**Locating the share of Sn replaced by Ge at which HfSn3O8 (P2/m) reached the desired lattice parameter a**

For HfSn3O8 (P2/m), the aim was to find the share of Sn replaced by Ge at which the lattice parameter a came to 4.67 Å, to within 0.01 Å. This was done by calculations with MACE-MPA-0, using MACE. Only the settings 0, 33.3, 66.7 and 100 % were open to calculation.

At 0 %, the first calculation yielded 4.84 Å. The first run used the extreme setting at one end of the available range, and its value was already too high. Only settings on one side of it could therefore bring the value down, and the next run used 66.7 %, which gave 4.67 Å. Since the value was within the tolerance, the search concluded, having required two runs in all.